Here the aim was a shear modulus of 71.3 GPa, within 6.0 GPa, among 10 crystals of space group Pm-3m that contain carbon. Each candidate was calculated in turn at the PBEsol level in Quantum ESPRESSO. For each candidate, the table below lists the formation energy from earlier calculations.

| candidate | formation energy (eV/atom) |
|---|---|
| Ta3AlC | -0.1392 |
| CdNi3C | -0.0246 |
| Ti3NbC4 | -0.8825 |
| ZnNi3C | -0.0889 |
| Sc3InC | -0.7348 |
| Hf3TaC4 | -0.9609 |
| Ti4C3N | -1.2166 |
| HfTa3C4 | -0.7815 |
| Zr3NbC4 | -0.8621 |
| Hf3NbC4 | -0.9357 |

Among crystals of space group Pm-3m that contain carbon, a higher formation energy has mostly gone with a lower shear modulus in earlier results. The search was guided by this relation.

With Ti4C3N as the first candidate, the shear modulus is 208.1 GPa.

With the value above the target, we turned to HfTa3C4, whose formation energy is higher at -0.7815 eV/atom, giving 235.3 GPa.

For HfTa3C4, the value departs from the target despite the rule of thumb, showing that the formation energy is not all that matters. We proceeded with the search. Next, ZnNi3C was chosen for its higher formation energy of -0.0889 eV/atom, since the previous value was too high. It yields 68.2 GPa.

Since its value matches the target of 71.3 GPa within the tolerance, this crystal is the one that was looked for.